### Locating the strain along [001] under uniaxial stress at which TiO2 (Pnma) attains a required volume per atom

This section describes a search for the strain along [001] under uniaxial stress at which the calculated volume per atom of TiO2 (Pnma) equals 11.845 Å³ within 0.010 Å³. All runs used PET-OMat-S as implemented in UPET 0.3.1. Runs are available at -2.4, -1.2, 0, +1.2 and +2.4 % and at no other settings.

A calculation at 0 % gives a value of 11.782 Å³. Given that stretching a crystal usually gives it more volume, and that the value found so far is too low, the search continues at +1.2 %. The result there is 11.838 Å³. This lies within the tolerance, and the search ends here.